Among 13 crystals of space group P3m1, a crystal with a mean nearest-neighbour distance of 1.76 Å, within 0.04 Å, is sought. Candidates are calculated one after another with PBE+D3(BJ), using VASP 6.6.1.

Values of mean atomic mass, already available for each candidate, are as follows.

```
candidate   mean atomic mass (u)
AlBN2                      16.45
Al2B4SbN5                  24.08
VSbSe4                     81.43
Ga7InSe8                   77.17
TaW3Se4S4                  98.05
Nb2W2Se5S3                 87.04
CuAsPCl                    51.22
K2Al2Se3S                  50.14
HgPb2TeS2                 134.45
MgBe3O4                    14.42
Zr4TeSe6S                  83.20
ReW3Se4S4                  98.49
TaSn2Se3S3                 83.50
```

Earlier results show a trend for crystals of space group P3m1: those with a higher mean atomic mass mostly have a larger mean nearest-neighbour distance. Candidates are chosen with this in mind.

The first crystal taken up is MgBe3O4, and its mean nearest-neighbour distance is found to be 1.65 Å. To bring the result up, a candidate with a higher mean atomic mass is needed. The next calculation is for Al2B4SbN5, with a mean atomic mass of 24.08 u, and gives 1.76 Å. This lies within the tolerance, and the crystal is accordingly the one being looked for.